So here's the problem: of 11 films that contain nickel, which one has a maximum atomic spin moment of 0.84 μB, to within 0.08 μB? We'll compute the maximum atomic spin moment one candidate at a time, with vdW-DF in SIESTA 5.4.2. The structures weren't relaxed again. They had been relaxed with PBEsol before.

Earlier calculations give us the density of states near the Fermi level for each candidate. They are collected here:

```
candidate      crystal structure                     film  DOS within 0.2 eV of the Fermi level (states/eV per atom)
MnNi3(311)            Cu3Au type                    6.3 Å                                                       1.23
Al2FeNi3(110)                  –  12 Å, Fe at the surface                                                       0.65
FeNi(110)                 P4/mmm                   10.5 Å                                                       0.88
CoNi6(100)                  C2/m                   14.9 Å                                                       1.37
Ni2Pd(001)                  C2/c                    6.3 Å                                                       1.78
Fe3Ni(111)            Cu3Au type                    4.0 Å                                                       1.12
CoNi2(0001)            CdI2 type                   18.0 Å                                                       1.23
Fe3Co2Ni(110)             P4/mmm                    8.0 Å                                                       0.70
CoNiB(110)                  Fmmm                    7.1 Å                                                       0.98
CoNiRu(010)               P2_1/m                    6.4 Å                                                       1.54
AlFeNi2(110)                   –   8 Å, Fe at the surface                                                       0.89
```

The choice is guided by earlier results for films that contain nickel, in which a higher density of states near the Fermi level mostly came with a smaller maximum atomic spin moment.

For the first run we take CoNiB(110) and get 1.18 μB. Since that's too high, we look for a higher density of states near the Fermi level. For MnNi3(311) the density of states near the Fermi level is 1.23 states/eV per atom, and the result is 3.96 μB. The rule of thumb doesn't hold for MnNi3(311): the result got further from the target, so other things matter besides the density of states near the Fermi level. We're over the target, so the next candidate should have a higher density of states near the Fermi level. Ni2Pd(001) has 1.78 states/eV per atom, and it comes out at 0.79 μB. This result falls within the tolerance, which makes this crystal the one being looked for.